# Picking out one of the crystals that contain barium by its density of states near the Fermi level

Among 10 crystals that contain barium, we look for one with a density of states near the Fermi level of 0.714 states/eV per atom, within 0.020 states/eV per atom. We calculate candidates one by one with WC in FLEUR. All structures here are relaxed beforehand with PBEsol.

The table lists the mean atomic mass of each candidate, which we already know.

| candidate | structure | mean atomic mass (u) |
|---|---|---|
| BaMn2P2 | P-3m1 | 61.83 |
| Ba2TaRuO6 | Fm-3m | 65.27 |
| BaHfFe2O6 | R32 | 52.35 |
| BaPtSb | P-6m2 | 151.39 |
| BaAl4 | I4/mmm | 49.05 |
| BaCd | CsCl type | 124.87 |
| BaSi2 | CdI2 type | 64.50 |
| Ba2ZrRuO6 | Fm-3m | 56.29 |
| BaCo2As2 | I4/mmm | 81.01 |
| Ba2TiTaO6 | P4/mmm | 59.95 |

Among crystals that contain barium, a higher mean atomic mass mostly goes with a higher density of states near the Fermi level, according to earlier results. This guides our next pick.

The first candidate is BaAl4. It gives 0.278 states/eV per atom.

That is too low, so we turn to a crystal with a higher mean atomic mass: BaCd, with 124.87 u. It gives 0.708 states/eV per atom.

This crystal meets the requirement, and we end the search.